Goal: an ionisation energy of 6.011 eV (within 0.010 eV) for PtSn2Se4S2 (single layer), to be reached by adjusting the biaxial strain in its plane. All runs used PBE in CP2K 2026.2. Runs were possible only at 0, +0.8, +1.6 and +3.2 %.

Run 1 was made at 0 % and gave 5.945 eV. The first run had used a setting at one end of the range, and its result was too low. Only settings on one side were left, so +1.6 % came next. It gave 6.078 eV. Fitting a straight line to the last two runs gave about +0.79 %. The closest setting on hand, +0.8 %, was run next and gave 6.013 eV. That met the target within the tolerance. The search was closed after three runs.

The runs were as follows, in the order they were done.

\begin{tabular}{lr}
\hline
strain (\%) & ionisation energy (eV) \\
\hline
0 & 5.945 \\
1.6 & 6.078 \\
0.8 & 6.013 \\
\hline
\end{tabular}